To find a crystal among 11 crystals that contain sodium whose transverse speed of sound is 1.880 km/s, within 0.070 km/s, we run PET-OMAD-S calculations in UPET 0.3.1 for one candidate at a time.

The table below lists the mean nearest-neighbour distance of each candidate, taken from earlier calculations.

| candidate | structure | mean nearest-neighbour distance (Å) |
|---|---|---|
| NaMgBi | P4/nmm | 3.053 |
| Na8Se3O | Pm-3m | 2.680 |
| NaScSe2 | R-3m | 2.765 |
| Na4I3Cl | Pm-3m | 3.128 |
| KNa3I4 | Pm-3m | 3.298 |
| Na6CdBr8 | Fm-3m | 2.876 |
| Na3BiSe4 | I-43m | 2.787 |
| Na4H3I | Pm-3m | 2.818 |
| KNa3Br4 | Pm-3m | 3.065 |
| Na2HfMoO6 | R3 | 2.019 |
| NaInO2 | R-3m | 2.267 |

In earlier results for crystals that contain sodium, the mean nearest-neighbour distance and the transverse speed of sound mostly move in opposite directions, those with a larger mean nearest-neighbour distance having a lower transverse speed of sound. We follow this trend in choosing.

A first calculation for KNa3I4 yields a transverse speed of sound of 1.449 km/s.

Being below the target, this points to a smaller mean nearest-neighbour distance, so we try KNa3Br4 at 3.065 Å. It yields 1.863 km/s.

This is the crystal we wanted, and the search ended after two runs.